Which of the crystals of space group P6/mmm that contain silicon has the wanted density

We search 10 crystals of space group P6/mmm that contain silicon for one with a density of 6.205 g/cm³, within 0.200 g/cm³. Each candidate is calculated separately with PBE in CP2K 2026.2. The table lists the known mean atomic mass of every candidate.

```
candidate  mean atomic mass (u)
BaSi2                        64
SrSi2                        48
CaSi2                        32
LuSi2                        77
WSi2                         80
LaSi2                        65
LaIr3Si2                    129
LaFe3Si2                     60
LaRu3Si2                     83
YSi2                         48
```

Earlier results for crystals of space group P6/mmm that contain silicon show that a higher mean atomic mass mostly goes with a higher density. This guides the choice.

The search begins with CaSi2. The result is 2.605 g/cm³. The value is below the target. We move to a higher mean atomic mass and try BaSi2 (64 u), which gives 4.213 g/cm³. This is too low, so we pick a crystal with a higher mean atomic mass: LaRu3Si2, at 83 u. It gives 8.121 g/cm³. From the last two results, a straight line gives about 74 u for the mean atomic mass. We take LuSi2 (77 u) and get 7.000 g/cm³. Since the result is too high, the next candidate has a lower mean atomic mass: LaSi2, at 65 u, giving 4.938 g/cm³. Across five runs, the search did not reach its goal. The data and the guiding rule place the wanted mean atomic mass between 65 u and 77 u. There is no untried candidate in that interval. The nearest value was 7.000 g/cm³, for LuSi2.